Which uniaxial strain along y gives Ti (P6/mmm) a pressure of -1.5 GPa, within 0.3 GPa? Calculations with r2SCAN, carried out in the unnamed plane-wave code, settle this. No settings other than -2.85, +1.3, +1.98 and +2.79 % can be run.

The initial run is made at +2.79 % and gives -3.0 GPa. So far the value is too low. The relevant fact is that stretching a crystal lowers the pressure in it. Accordingly, +1.98 % is tried next. Its result is -2.2 GPa. A linear estimate based on the two most recent runs gives about +1.27 %. The nearest setting available is +1.3 %, and the result there is -1.4 GPa. The target of -1.5 GPa is thus met within the tolerance. The search ends after three runs.